The volume per atom of ZnCd7Te4S4 (R3m) depends on the strain along [0001] under uniaxial stress. Target: 30.35 Å³, tolerance 0.02 Å³. Each run is a PET-OMat-S calculation in UPET 0.3.1. The run grid is fixed at 0, +1, +2 and +3 %. Points between these settings cannot be run.

Start at 0 %. Result: 30.23 Å³. The last result was too low. The next step follows because stretching a crystal usually gives it more volume. It is +2 %, which gives 30.46 Å³. A straight line through the last two runs reaches the target at about +1.0 %. The nearest available setting is +1 %. It gives 30.34 Å³. That meets the target of 30.35 Å³ within the tolerance. No further runs are needed.

All runs are listed below in the order they were made.

```
strain (%),volume per atom (Å³)
0,30.23
2,30.46
1,30.34
```